At which shear strain between [001] and [110] does the minimum optical phonon frequency of TiH2 (I4/mmm) reach 1082.8 cm⁻¹, to within 1.0 cm⁻¹? Calculations with r2SCAN in the unnamed code can answer that. Not every setting is open to calculation. Runs can be carried out at 0, +1.12, +2.25 and +3.38 % only.

Starting at +2.25 %, the calculation gives 1076.0 cm⁻¹. That is too low, and one run does not show which way to go, so a second run is made at +1.12 %. It gives 1083.3 cm⁻¹. That is within the tolerance, so the search ends after two runs. For exactly 1082.8 cm⁻¹, interpolation between the runs gives a setting of about +1.20 %.